The aim was to find the biaxial strain in the (010) plane at which the in-plane stress of Ni2PdPtSi4 (Pm) came to 1.1 GPa, within 0.2 GPa. The runs used SevenNet-0 in SevenNet 0.13.0. Only a fixed set of settings was available for the simulations: -2, -1, +1 and +2 %.

At +2 %, the starting point, the result was 1.6 GPa. The value so far was too high. Since more stretching needs more tensile stress, the next run used +1 %, which gave 0.8 GPa. The search ended without a match. Between +1 % and +2 %, adjacent in the list of settings, the result passed through 1.1 GPa, but neither run was close enough. The nearer result belonged to +1 %, at 0.8 GPa. Drawing a straight line between the two suggested the target would be reached at roughly +1.4 %.